This section asks what volume per atom brings the band gap of MgO (zinc blende) to 4.7 eV. A tolerance of 0.1 eV applies, and the calculations use r2SCAN in VASP. Runs can be carried out at 11.171, 11.527, 11.884, 12.24 and 12.265 Å³, and at no other setting.

The first setting tried is 12.265 Å³. It gives 4.1 eV. The opening run, at an outermost setting, returned a value below the target. All remaining candidates lie on one side of it. The search continues with 12.24 Å³, which gives 4.2 eV. Since the last step fell short, the setting is pushed further to 11.884 Å³. The result is 4.3 eV. The direction was correct, but the step was too short. The search continues at 11.171 Å³, which yields 4.7 eV. This meets the target of 4.7 eV within the tolerance. Four runs were needed in total.

The table below lists all runs described above. They appear in the order in which they were made.

```
volume per atom (Å³),band gap (eV)
12.265,4.1
12.24,4.2
11.884,4.3
11.171,4.7
```